We search 11 films that contain indium for a surface energy of 1.00 J/m², allowing 0.04 J/m². The surface energy of each candidate is computed separately with r2SCAN in the unnamed code.

Below is the mean nearest-neighbour distance of each candidate, as obtained in earlier calculations.

| candidate | crystal structure | film | mean nearest-neighbour distance (Å) |
|---|---|---|---|
| InBPN(11-20) | P3m1 | 5.1 Å | 1.74 |
| InNiPdSb(100) | Pmn2_1 | 3.6 Å | 2.48 |
| GaIn5N6(10-10) | P31m | 15.6 Å | 2.06 |
| ScInO3(11-20) | R3c | 10.9 Å | 2.05 |
| InSb(110) | zinc blende | 13.9 Å | 2.83 |
| InCuO2(11-20) | P3m1 | 5.2 Å | 1.97 |
| GaInN2(010) | R-3m | 4.8 Å | 2.13 |
| YSc2In2N5(010) | Imm2 | 4.6 Å | 2.24 |
| Ca2InN(001) | Cmcm | 12.5 Å | 2.50 |
| Ga3InSb2As2(11-20) | P3m1 | 6.4 Å | 2.52 |
| ScInCu2O4(11-20) | P-3m1 | 4.9 Å | 1.87 |

In earlier results for films that contain indium, the mean nearest-neighbour distance and the surface energy mostly moved in opposite directions, with a larger mean nearest-neighbour distance matching a lower surface energy. This informs which candidate comes next.

The first result, for ScInO3(11-20), is 1.56 J/m². This is too high, so the next candidate has a larger mean nearest-neighbour distance: InNiPdSb(100), with 2.48 Å. It gives 0.84 J/m². Since the value is below the target, we turn to YSc2In2N5(010), with a smaller mean nearest-neighbour distance of 2.24 Å. It returns 1.03 J/m². This crystal falls within the tolerance and is therefore the match. The search took three runs.